### Finding the pressure at which SrZrTi2O6 (P4/mmm) reaches a target mean nearest-neighbour distance

For SrZrTi2O6 (P4/mmm), a mean nearest-neighbour distance of 2.026 Å is wanted, within 0.002 Å. The pressure that gives it is found from r2SCAN calculations in VASP 6.6.1. Runs are possible only at 0, 4, 8, 12 and 16 GPa.

The search is started at 0 GPa. The result is 2.070 Å. The present value is too high. The side to search is set by a known relation: pressure usually brings the atoms closer together. Accordingly 8 GPa is used. It yields 2.047 Å. From a linear estimate, the target is expected near 15.3 GPa. So 16 GPa is used, as the closest setting. The result is 2.027 Å. The target of 2.026 Å is therefore reached within the tolerance. The search stops here.